**Screening crystals that contain phosphorus for a chosen mean nearest-neighbour distance**

The question was which of 11 crystals that contain phosphorus came to a mean nearest-neighbour distance of 1.5705 Å, within 0.0200 Å. Candidates were calculated one after the other with r2SCAN+rVV10 in VASP. Known beforehand, the mean atomic mass of each candidate is listed below.

| candidate | structure | mean atomic mass (u) |
|---|---|---|
| GaP | P6_3/mmc | 50.35 |
| AlBP2 | P-3m1 | 24.93 |
| Al3P2N | P3m1 | 26.15 |
| NbP | rock salt | 61.94 |
| TlSb2P3 | P-6m2 | 90.14 |
| GaInAsP | P-4m2 | 72.61 |
| NbP | I4_1md | 61.94 |
| AlInP2 | Cm | 50.94 |
| B2PN | Amm2 | 16.65 |
| Al2In2SbP3 | Pm | 62.29 |
| Ga2InSbP2 | Imm2 | 73.00 |

Among crystals that contain phosphorus, a higher mean atomic mass had mostly gone with a larger mean nearest-neighbour distance in earlier results. The search was steered by this.

1. Started with Al3P2N, which gave 2.1262 Å.
2. Since the value was too high, the next candidate needed a lower mean atomic mass. B2PN, at 16.65 u, was run and gave 1.5610 Å.

That matched the target of 1.5705 Å within the tolerance, and the search among crystals stopped here.